We look for the biaxial strain in the (100) plane that brings the strain normal to the plane of W2Si3Ge (Amm2) to −0.99 %, allowing a tolerance of 0.10 %. The calculations use PBEsol in Quantum ESPRESSO. Since calculations could be done at -3, -1.5, +1.5 and +3 % only, the question must be answered among these values.

The search opens with a run at +1.5 %, which gives −0.53 %.

At present the result is too high. We know that a crystal that is stretched in a plane usually gets thinner across it, and this points towards +3 %. That setting gives −1.05 %.

This is within the tolerance, so the search ends here.

Interpolation between the calculated points puts the setting for exactly −0.99 % at about +2.83 %.